To find which of 9 crystals that contain titanium has a minimum direct gap of 0.68 eV within 0.07 eV, I calculated the candidates one by one using VASP at the LAK level. All structures had first been relaxed using PBE+D3(BJ).

The following table gives the known mean atomic mass for every candidate.

```
candidate   structure  mean atomic mass (u)
Hf3TiSe5S3       P3m1                 89.53
TiSeS             R3m                 52.97
ZrTiS4          P-3m1                 44.56
TiBr2F2          Cmmm                 49.13
TiSnS4          P-3m1                 49.14
ZrTiSe2S2        P3m1                 60.19
ZrTiO4          P-3m1                 33.85
TiSn3SeS7        P3m1                 58.95
TiCdCl6            C2                 46.62
```

In earlier results for crystals that contain titanium, those with a higher mean atomic mass mostly had a smaller minimum direct gap. I relied on this when choosing the next candidate.

1. A first calculation for ZrTiSe2S2 gave 0.54 eV.
2. This is too low, so I turned to a crystal with a lower mean atomic mass: TiSn3SeS7, whose mean atomic mass is 58.95 u. It gave 0.68 eV.

With this result inside the tolerance, this crystal is the one sought, found after two runs.